One candidate at a time, PBE calculations in Quantum ESPRESSO give the band gap of 12 crystals of space group R3c that contain oxygen, with the aim of reaching 0.887 eV within 0.200 eV. The crystal structures had been relaxed with PBEsol before these calculations.

The following table lists the candidates and their mean atomic masses, which are already known.

\begin{tabular}{lr}
\hline
candidate & mean atomic mass (u) \\
\hline
AlInO3 & 38 \\
NaTaO3 & 50 \\
NiBiO3 & 63 \\
LuAlO3 & 50 \\
ZnSnO3 & 46 \\
ScGaO3 & 33 \\
ScInO3 & 42 \\
AlGaO3 & 29 \\
ScBiO3 & 60 \\
ScAlO3 & 24 \\
LiBiO3 & 53 \\
NaBiO3 & 56 \\
\hline
\end{tabular}

Since earlier results for crystals of space group R3c that contain oxygen show that those with a higher mean atomic mass mostly have a smaller band gap, the mean atomic mass of each candidate offered a guide to where its band gap would lie.

ScInO3 is calculated first. Its band gap is 2.962 eV.

With the value too high, a candidate with a higher mean atomic mass follows. NaBiO3, whose mean atomic mass is 56 u, gives 0.549 eV.

The last two results, joined by a straight line, point to a mean atomic mass of about 54 u. Running LiBiO3 (53 u), the nearest remaining, gives 0.805 eV.

The target of 0.887 eV is met by LiBiO3, with 0.805 eV, after three runs.